Target: a strain normal to the plane of 0.43 % for LiNbO3 (R3c), within 0.06 %. The biaxial strain in the (11-20) plane is varied in HSE06 runs with the unnamed code. Runs are possible only at -1, -0.5, +0.5 and +1 %.

The first run, at −1 %, gives 0.63 %.

The current result is too high. This points to −0.5 %, because a crystal that is stretched in a plane usually gets thinner across it, and the run at −0.5 % gives 0.32 %. The target of 0.43 % falls between the results for −1 % and −0.5 %, and neither is close enough. The best available is −0.5 %, with 0.32 %. Interpolating linearly between the two gives about −0.68 %.